We want a crystal with a minimum direct gap of 1.5 eV, give or take 0.1 eV, from a set of 11 crystals of space group I-4m2 that contain antimony. Each candidate gets its own HSE06 calculation in VASP. The crystal structures were relaxed beforehand with r2SCAN.

The mean atomic mass of every candidate is already known and listed below.

<table>
<tr><th>candidate</th><th>mean atomic mass (u)</th></tr>
<tr><td>AlIn4Sb5</td><td>110</td></tr>
<tr><td>AlGa2Sb3</td><td>89</td></tr>
<tr><td>Al2GaSbAs2</td><td>66</td></tr>
<tr><td>In5Sb2As3</td><td>104</td></tr>
<tr><td>Al3Sb2As</td><td>67</td></tr>
<tr><td>LiLaSb2O7</td><td>46</td></tr>
<tr><td>AlIn2Sb3</td><td>104</td></tr>
<tr><td>Ga2InSb3</td><td>103</td></tr>
<tr><td>In3Sb2As</td><td>110</td></tr>
<tr><td>Ga3Sb2As</td><td>88</td></tr>
<tr><td>GaIn2Sb2P</td><td>96</td></tr>
</table>

The choice is guided by earlier results for crystals of space group I-4m2 that contain antimony. There, crystals with a higher mean atomic mass mostly had a smaller minimum direct gap.

1. For AlIn4Sb5, the first candidate, the calculation gives 0.6 eV.
2. Since the result is too low, we turn to Al3Sb2As, which has a lower mean atomic mass (67 u). It gives 1.7 eV.
3. The result is too high. We move to Ga3Sb2As, whose mean atomic mass is higher at 88 u, and get 0.7 eV.

The window for the mean atomic mass is 67 u to 88 u, based on the results so far and the rule guiding the search. Checked against the untried candidates, it comes up empty. The nearest value we found was 1.7 eV, for Al3Sb2As. The search ends without a match.